## Which of the crystals of space group Fm-3m meets a Debye temperature target

Aim: among 13 crystals of space group Fm-3m, find one with a Debye temperature of 632 K, within 9 K. Candidates are calculated one by one with SevenNet-l3i5 in SevenNet. The mean atomic mass is already known for each candidate:

```
candidate  mean atomic mass (u)
K2NbBiO6                   47.6
KLaTi2O6                   37.0
Ba2TiTaO6                  59.9
Ca6SiSnO2                  41.9
Ca2MgTeO6                  32.8
SrTa2PbO6                  75.3
BaSrNb2O6                  50.7
RbKMg2F6                   28.7
Sr2TiPbO6                  52.6
Ba2TiPbO6                  62.6
SrCaSn2O6                  46.1
K2MgZnF6                   28.2
Cs2ReCl6                   73.9
```

Earlier results for crystals of space group Fm-3m show that a higher mean atomic mass mostly goes with a lower Debye temperature. This guides the choice of the next candidate. For SrCaSn2O6, calculated first, the result is 544 K. Since the value is below the target, KLaTi2O6 follows, with its lower mean atomic mass of 37.0 u. It gives 630 K. That matches the target within tolerance. The search ends with this crystal.